## Biaxial strain in the (001) plane required for a target strain normal to the plane in SiGe (P2_1/m)

The biaxial strain in the (001) plane at which SiGe (P2_1/m) has a strain normal to the plane of 0.98 % (tolerance 0.09 %) is determined from a series of r2SCAN calculations with the unnamed code. Calculations are available only at -2, -1, +1 and +2 %.

The first run, at +1 %, gives -0.41 %. It is known that a crystal that is stretched in a plane usually gets thinner across it. As the value so far is too low, the search continued with -2 %. The result was 0.98 %. This is within the tolerance of the target, and the search ends.